To find the strain along [010] under uniaxial stress at which the mean nearest-neighbour distance of Pb4TeSe2S (C2/m) is 3.0698 Å, within 0.0005 Å, I ran a series of calculations with PET-MAD-S 1.6 in UPET. I should add that I can only run the calculations at -1, 0, +1 and +2 % and at nothing in between.

I started at 0 % and got 3.0732 Å.

Since the value was too high and stretching a crystal usually moves its atoms apart, the sensible next step was −1 %. It gave 3.0698 Å. Since this lies within the tolerance, the search was complete after two runs.